Finding the pressure that gives InP (wurtzite) a set lattice parameter c

Search over pressure for InP (wurtzite): the lattice parameter c should come to 6.839 Å within 0.002 Å. Calculations: PBEsol, SIESTA. Calculations can be done at 0, 0.5, 1 and 1.5 GPa only.

At 1 GPa the calculation gives 6.822 Å.

So far the result is too low. Because pressure usually shortens the lattice parameters, the search moves to 0.5 GPa. The result there is 6.838 Å. This is within the tolerance, so the search ends.